At what thickness of a film with (100) faces does the density of states near the Fermi level of Co2Sb (P4/nmm) reach 1.26 states/eV per atom, within 0.01 states/eV per atom? We answer this with calculations using PBEsol in VASP. Only the following settings are available for runs: 3.7, 5.6, 7.4 and 9.3 Å.

The run at 3.7 Å comes first and gives 1.12 states/eV per atom. An initial calculation at the limit of the range gave a value below the target. Only settings in one direction are therefore left, and 7.4 Å follows with 1.30 states/eV per atom. Between 3.7 Å and 7.4 Å the value must pass the target. Trying 5.6 Å, we get 1.26 states/eV per atom. We have reached the target of 1.26 states/eV per atom within the tolerance, which ends the search.

It helps to see all the runs together. The table gives them in the order in which they were done.

| thickness (Å) | DOS within 0.2 eV of the Fermi level (states/eV per atom) |
|---|---|
| 3.7 | 1.12 |
| 7.4 | 1.30 |
| 5.6 | 1.26 |